Searching crystals that contain lanthanum for a wanted band gap

The aim is to find, among 13 crystals that contain lanthanum, a crystal whose band gap is 0.58 eV within 0.10 eV. We calculate one candidate after another, using PBE in Quantum ESPRESSO. Earlier calculations provide the formation energy of every candidate. We collect them in the following table.

| candidate | structure | formation energy (eV/atom) |
|---|---|---|
| RbSrLaWO6 | F-43m | -2.5802 |
| LaCrFeO4 | R3m | -2.0723 |
| La2AlCoO6 | P4/mmm | -2.7075 |
| La2O3 | Ia-3 | -3.4295 |
| KLaSn2O6 | Fm-3m | -1.9885 |
| BaLaBi | I4/mmm | -0.7783 |
| KLaBr3Cl | R3m | -2.0868 |
| Ba2LaTi3O8 | P4/mmm | -3.0347 |
| LaSc6AlN8 | Pmm2 | -1.6121 |
| LaNbO4 | I4_1/a | -3.1689 |
| LaBeSbO | P4/nmm | -1.6650 |
| LaMnPb2 | I4/mmm | -0.1798 |
| SrLa2O4 | Cmcm | -3.1507 |

For crystals that contain lanthanum, earlier results suggest that the band gap is mostly smaller where the formation energy is higher. We let this guide the search. Starting with KLaBr3Cl, we get 3.53 eV. To bring the result down, we choose LaMnPb2, whose formation energy is higher at -0.1798 eV/atom. The calculation gives 0.00 eV. Going by a linear estimate through the last two results, the target lies at a formation energy near -0.4931 eV/atom. Among the remaining crystals, BaLaBi is closest with -0.7783 eV/atom, and it gives 0.00 eV. To bring the result up, we choose LaSc6AlN8, whose formation energy is lower at -1.6121 eV/atom. The calculation gives 0.00 eV. The value is too low. KLaSn2O6 has a lower formation energy, namely -1.9885 eV/atom, so it comes next, giving 1.09 eV. A straight line through the last two results puts the target at a formation energy of about -1.8124 eV/atom. Of the candidates left, LaBeSbO comes nearest (-1.6650 eV/atom), and it gives 0.54 eV. The value agrees with the target within the tolerance, and the search is complete after six runs.